## Selection of a crystal from crystals of space group P2/m by its mean nearest-neighbour distance

The aim is to find which of 11 crystals of space group P2/m has a mean nearest-neighbour distance of 2.012 Å within 0.020 Å. Calculations with MACE-MPA-0 in MACE treat the candidates one after the other. For every candidate, the mean atomic mass is already known and appears in the table below.

<table>
<tr><th>candidate</th><th>mean atomic mass (u)</th></tr>
<tr><td>Sn4Pb2Se3S3</td><td>102</td></tr>
<tr><td>TaNbAs4</td><td>96</td></tr>
<tr><td>Zr2HfNbO8</td><td>48</td></tr>
<tr><td>TiNb3O8</td><td>38</td></tr>
<tr><td>ZrHfTi2O8</td><td>41</td></tr>
<tr><td>SnPbP2</td><td>97</td></tr>
<tr><td>Ga3SbP2</td><td>65</td></tr>
<tr><td>Zr2HfN3</td><td>67</td></tr>
<tr><td>Hf2TiCrN4</td><td>64</td></tr>
<tr><td>HfTiTa4Nb4C10</td><td>72</td></tr>
<tr><td>AlIn3Cu4O8</td><td>47</td></tr>
</table>

Among crystals of space group P2/m, earlier results indicate that the mean atomic mass and the mean nearest-neighbour distance mostly rise together, with a higher mean atomic mass pointing to a larger mean nearest-neighbour distance. This guides the search.

The first candidate is Hf2TiCrN4, whose mean nearest-neighbour distance comes out at 2.164 Å.

To bring the value down, we move to Zr2HfNbO8, which has a lower mean atomic mass (48 u). Its result is 2.187 Å.

The rule of thumb fails for Zr2HfNbO8, whose result lies further from the target. The mean atomic mass alone thus does not determine the result, and we continue. Since the result is too high, the next candidate has a lower mean atomic mass. TiNb3O8 (38 u) gives 2.020 Å.

This crystal is therefore the one we look for, and the search ends.